A target maximum zone-centre phonon frequency without LO shift among crystals with the Heusler structure

The aim is to find, among 12 crystals with the Heusler structure, one with a maximum zone-centre phonon frequency without LO shift of 165.2 cm⁻¹ (tolerance 8.0 cm⁻¹). Each candidate is calculated in turn with PET-OMat-S in UPET.

The volume per atom of each candidate is known from earlier calculations and listed below.

| candidate | volume per atom (Å³) |
|---|---|
| InAuSn2 | 24.9 |
| Mn2FeSn | 14.6 |
| Al2NiAg | 14.1 |
| TbGaAg2 | 20.0 |
| KNa2P | 24.0 |
| VAlFe2 | 11.6 |
| Li2SnPb | 21.7 |
| NbCo2Pt | 13.7 |
| TiMnRh2 | 14.5 |
| LiIn2Ru | 17.4 |
| Cd2AgAu | 19.5 |
| FeCo2Pt | 12.6 |

Earlier results for crystals with the Heusler structure show that those with a larger volume per atom mostly have a lower maximum zone-centre phonon frequency without LO shift, which guides the choice. The first candidate is InAuSn2, with a maximum zone-centre phonon frequency without LO shift of 90.6 cm⁻¹. Since the value is too low, we pick Li2SnPb with its smaller volume per atom (21.7 Å³) and obtain 255.8 cm⁻¹. From a straight line through the last two points, the volume per atom should be near 23.5 Å³. We choose KNa2P, with 24.0 Å³, and obtain 161.4 cm⁻¹. The result is within tolerance, so this is the crystal sought, and the search ends after three runs.